At which biaxial strain in the (100) plane does the volume per atom of In2BiSb (P2_1/m) come to 29.008 Å³, within 0.004 Å³? We answer this with calculations using PBEsol in SIESTA. We restrict the calculations to the settings -0.75, 0, +0.75 and +1.5 %, since the setup admits no others.

Starting at 0 %, we find 29.044 Å³.
The current value is too high. Since stretching a crystal usually gives it more volume, the search moves to -0.75 %, which gives 29.008 Å³.
With this result inside the tolerance around the target of 29.008 Å³, the search concludes after two runs.